**Finding the share of Ge replaced by Sn that gives SiGe3O8 (C2/m) the wanted volume per atom**

Here we search for the share of Ge replaced by Sn that gives SiGe3O8 (C2/m) a volume per atom of 9.10 Å³, within 0.09 Å³. Each run is a calculation with rigid-ion Morse in LAMMPS. The available settings are 0, 33.3, 66.7 and 100 %, and runs can only be done at these values.

The first run, at 33.3 %, gives 9.73 Å³. We are above the target, and one run is not enough to know the direction. So the next run is at 66.7 %, and it gives 10.34 Å³. Moving in this direction made things worse, so next we try 0 %, on the other side, and get 9.14 Å³. This result is within the tolerance, and we are done after three runs.